Finding the biaxial strain in the (001) plane that gives Si7Ge5 (Cm) a chosen density

Task: find the biaxial strain in the (001) plane that brings the density of Si7Ge5 (Cm) to 3.67 g/cm³. The result may deviate by 0.01 g/cm³. We compute with PBEsol in GPAW. We can run the calculation at -1, -0.5, 0, +0.5 and +1 %, and at no other setting.

The first run is at 0 %. It gives 3.65 g/cm³. The value so far is too low. We know that stretching a crystal usually lowers its density. The next setting is therefore -1 %. It gives 3.70 g/cm³. From the last two runs, a straight line gives about -0.40 %. We take -0.5 %, the nearest setting. It returns 3.67 g/cm³. The run at -0.5 % gives 3.67 g/cm³, which meets the target. In total, three runs were made.